Calculations with r2SCAN in GPAW determine the minimum direct gap of 11 crystals that contain selenium, one at a time, until one comes to 3.118 eV, within 0.100 eV. Below is the mean nearest-neighbour distance of each candidate, taken from earlier calculations.

<table>
<tr><th>candidate</th><th>structure</th><th>mean nearest-neighbour distance (Å)</th></tr>
<tr><td>Li2Se</td><td>Pn-3m</td><td>2.39</td></tr>
<tr><td>La2ScAlSe6</td><td>Fm-3m</td><td>2.67</td></tr>
<tr><td>CsTaSe3</td><td>P6_3mc</td><td>2.72</td></tr>
<tr><td>Be2SeS</td><td>P-4m2</td><td>2.16</td></tr>
<tr><td>Y2CdSe4</td><td>spinel</td><td>2.72</td></tr>
<tr><td>MgAl2Se4</td><td>spinel</td><td>2.55</td></tr>
<tr><td>In2HgSe4</td><td>I-4</td><td>2.62</td></tr>
<tr><td>MgPb2Se2S</td><td>P3m1</td><td>2.88</td></tr>
<tr><td>ZnPb3Se2S2</td><td>P3m1</td><td>2.65</td></tr>
<tr><td>K2Ag2TeSe</td><td>P4mm</td><td>3.04</td></tr>
<tr><td>Pb2TeSe</td><td>P4/mmm</td><td>3.18</td></tr>
</table>

The choice among crystals that contain selenium is guided by earlier results. Within crystals that contain selenium, a larger mean nearest-neighbour distance mostly comes with a smaller minimum direct gap.

First, Pb2TeSe is calculated: 0.364 eV. This is too low, so a crystal with a smaller mean nearest-neighbour distance is next: Li2Se, at 2.39 Å. It gives 3.182 eV. This crystal meets the target of 3.118 eV, so the search stops here.